At which biaxial strain in the (0001) plane does the mean nearest-neighbour distance of Sc2Te2Se (P-6m2) reach 2.7949 Å, within 0.0030 Å? This was determined with PBE calculations in ABINIT 10.8.3. Runs are restricted to -2, -1, 0, +1 and +2 %.

The first run, at 0 %, gives 2.8054 Å. The value obtained so far is too high. Since stretching a crystal usually moves its atoms apart, the next run uses -2 %, which gives 2.7799 Å.

The linear estimate based on the last two runs is about -0.8 %. Running at the nearest available setting, -1 %, yields 2.7928 Å. That is close enough to 2.7949 Å, and the search concludes after three runs.

Below, the complete set of runs described in this section is given in the sequence in which they were made.

\begin{tabular}{lr}
\hline
strain (\%) & mean nearest-neighbour distance (Å) \\
\hline
0 & 2.8054 \\
-2 & 2.7799 \\
-1 & 2.7928 \\
\hline
\end{tabular}